Screening crystals of four elements for a wanted minimum direct gap

The task is to find, among 11 crystals of four elements, a crystal with a minimum direct gap of 4.114 eV, to within 0.200 eV, calculating one candidate at a time with r2SCAN in the unnamed plane-wave code.

Each candidate's mean atomic mass is already available, as listed here:

```
candidate,structure,mean atomic mass (u)
Cs2YAgF6,Fm-3m,58
ScAlInN3,P3m1,38
ZrSnPb2O6,Fm-3m,72
AlGa4As3P2,I-4m2,59
Zn2Cd2HgS5,R3m,72
Sr6SeCN2,P4/mmm,64
ScAl2GaO6,P-3m1,26
K2TaNbO6,Pm,45
TaNbGa2O8,P2,45
CdCu2GeTe4,I-42m,103
AlGaIn4N6,Cm,53
```

For crystals of four elements, earlier results show that the mean atomic mass and the minimum direct gap mostly move in opposite directions, with a higher mean atomic mass going along with a smaller minimum direct gap, and that guides the search. First up is Zn2Cd2HgS5, which gives 1.054 eV. We're below the target, so we pick ScAl2GaO6, whose mean atomic mass of 26 u is lower. That gives 4.169 eV. ScAl2GaO6 comes out at 4.169 eV, which meets the target, and the search ends after two runs.